# The band gap of crystals that contain bismuth: a targeted search

We look for a crystal among 10 crystals that contain bismuth whose band gap is 1.2 eV, to within 0.1 eV. Each candidate is calculated separately with r2SCAN, using the unnamed code. Before the search, the mean atomic mass of each candidate is available. The values are these:

\begin{tabular}{lr}
\hline
candidate & mean atomic mass (u) \\
\hline
BiF3 (ReO3 type) & 66.5 \\
BiVO4 (I4\_1/amd) & 54.0 \\
BBi (zinc blende) & 109.9 \\
SrBi2O6 (P-31m) & 66.8 \\
Bi2S2O (P4/nmm) & 99.6 \\
Cs2AgBiBr6 (Fm-3m) & 106.2 \\
Ba2BiSb2 (Immm) & 145.4 \\
BiSb (zinc blende) & 165.4 \\
BiTe (P6\_3/mmc) & 168.3 \\
TlBiSe2 (R-3m) & 142.8 \\
\hline
\end{tabular}

The choice is guided by earlier results for crystals that contain bismuth. In those, crystals with a higher mean atomic mass mostly show a smaller band gap. We begin with BiTe. Result: 0.0 eV. Since we are below the target, we move to a lower mean atomic mass. TlBiSe2, at 142.8 u, gives 0.4 eV. Joining the two latest results by a straight line, we expect the target near a mean atomic mass of 91.8 u. We take Bi2S2O, whose mean atomic mass of 99.6 u is nearest, and obtain 1.2 eV. Hence this crystal is the one we set out to find, and the search ends.